The minimum direct gap of Y4ZrHfO10 (Amm2) is to be brought to 4.335 eV, within 0.010 eV, by adjusting the biaxial strain in the (100) plane. Each run is a PBE calculation in VASP 6.6.1. The settings open to calculation are restricted to 0, +0.75, +1.5 and +2.25 %.

A first run at 0 % gives 4.464 eV. At the extreme setting used first, the value was too high. This leaves only the settings on one side to be tried. The run at +0.75 % gives 4.414 eV. A linear estimate from the last two results places the target near +1.93 %. The closest setting that can be used is +2.25 %, which yields 4.238 eV. Drawing a straight line through the two latest results gives roughly +1.42 %. The run is made at +1.5 %, the nearest available, and returns 4.329 eV. That result lies within the tolerance, and the search is complete.